Which of 10 crystals of space group P-4m2 has a Debye temperature of 100.86 K, within 9.00 K? The Debye temperature is calculated with PBE in the unnamed code, one candidate at a time. Each candidate comes with a known mean atomic mass:

\begin{tabular}{lr}
\hline
candidate & mean atomic mass (u) \\
\hline
CuHgTeS & 105.9 \\
Ga2AsP & 61.3 \\
CdHgTeS & 118.2 \\
InAuSb2 & 138.8 \\
GeSn3O8 & 46.4 \\
Ga3AlAs4 & 67.0 \\
MgZn2CdTe4 & 97.2 \\
InBAsP & 57.9 \\
ZnCdO2 & 52.4 \\
GaInAs2 & 83.6 \\
\hline
\end{tabular}

Earlier results for crystals of space group P-4m2 show that those with a higher mean atomic mass mostly have a lower Debye temperature, and this guides the choice.

Ga3AlAs4 comes first. Its Debye temperature is 337.86 K. Too high, so the search moves to a higher mean atomic mass. InAuSb2, at 138.8 u, gives 102.68 K. This crystal meets the target within the tolerance, which ends the search.